Search for a specified formation energy in crystals of space group R3m

This section identifies which of 9 crystals of space group R3m reaches a formation energy of -0.19 eV/atom to within 0.03 eV/atom. Each candidate is calculated in turn with PBEsol in Quantum ESPRESSO. Values of mean nearest-neighbour distance for all candidates, known from earlier calculations, are collected in the table below.

```
candidate,mean nearest-neighbour distance (Å)
In5Sb4P,2.733
Cu2PtRh,2.551
TiZn3NiSiO8,1.831
Co7W3Mo3,2.459
ZnSiP2,2.244
Ni2CuRu,2.476
AlAgS2,2.396
Hg5Se2S3,2.578
Sc2GaIn2N5,2.232
```

The choice of candidates follows a trend from earlier results for crystals of space group R3m: a larger mean nearest-neighbour distance mostly comes with a higher formation energy.

The calculation begins with AlAgS2 and yields -0.72 eV/atom.

The value is too low. We therefore turn to Hg5Se2S3, whose mean nearest-neighbour distance is larger at 2.578 Å, and obtain -0.18 eV/atom.

This matches the target of -0.19 eV/atom, so the search ends with this crystal.